**Adjustment of the Fermi velocity of Ru (hcp) by variation of pressure**

The target is a Fermi velocity of 6.664 ×10⁵ m/s ± 0.010 ×10⁵ m/s for Ru (hcp). The pressure is varied, and each setting is evaluated with PBEsol in GPAW 26.7.0. No settings other than 0, 2.5, 5 and 10 GPa are accessible in the calculations.

Starting at 0 GPa gave 6.574 ×10⁵ m/s. A value that was too low was obtained with the first run, which used an extreme setting. Settings on one side only are left to be tried. 2.5 GPa was run next and yielded 6.632 ×10⁵ m/s.

A straight line through the last two runs reaches the target at about 3.9 GPa. The nearest available setting, 5 GPa, gave 6.688 ×10⁵ m/s. It was found that 6.664 ×10⁵ m/s falls between the results for 2.5 GPa and 5 GPa, which are neighbouring settings, while neither result is within the tolerance. The search was therefore ended without a match. 5 GPa is the closest, at 6.688 ×10⁵ m/s. A linear estimate places the target at about 3.9 GPa.